# Selection of a crystal from crystals of space group Cm that contain oxygen by its volume per atom

The question is which of 11 crystals of space group Cm that contain oxygen has a volume per atom of 13.203 Å³, within 0.070 Å³. The volume per atom is calculated with PBEsol in VASP, one candidate at a time.

The mean atomic mass is available for all candidates. The table shows it.

```json
[
  {"candidate": "NaPTeH2O3", "mean atomic mass (u)": 29},
  {"candidate": "CaZn3O4", "mean atomic mass (u)": 38},
  {"candidate": "HfTiNbVO8", "mean atomic mass (u)": 42},
  {"candidate": "ZrNb2Pb3O9", "mean atomic mass (u)": 70},
  {"candidate": "ZnSiO3", "mean atomic mass (u)": 28},
  {"candidate": "LaY2Al3O9", "mean atomic mass (u)": 36},
  {"candidate": "CdCu3O4", "mean atomic mass (u)": 46},
  {"candidate": "MgZn2O3", "mean atomic mass (u)": 34},
  {"candidate": "Ba3HfAl2O8", "mean atomic mass (u)": 55},
  {"candidate": "Lu2SiGeO7", "mean atomic mass (u)": 51},
  {"candidate": "Ta3SbN4O4", "mean atomic mass (u)": 65}
]
```

Earlier results cover crystals of space group Cm that contain oxygen. Within this group, the volume per atom is mostly larger when the mean atomic mass is higher. This trend guides the next choice. First, CaZn3O4 is tried. Its volume per atom is 13.048 Å³. The last result is too low. A crystal with a higher mean atomic mass is next. This is HfTiNbVO8, with a mean atomic mass of 42 u. It gives 12.267 Å³. The rule of thumb fails for HfTiNbVO8. Its result lies further from the target. Other factors besides the mean atomic mass matter. Since the value is too low, Lu2SiGeO7 follows. Its mean atomic mass of 51 u is higher. The calculation gives 13.058 Å³. A linear estimate from the last two results gives a mean atomic mass of about 53 u. The closest remaining candidate is Ba3HfAl2O8, with 55 u. Its result is 13.180 Å³. This is the crystal looked for. The search concludes.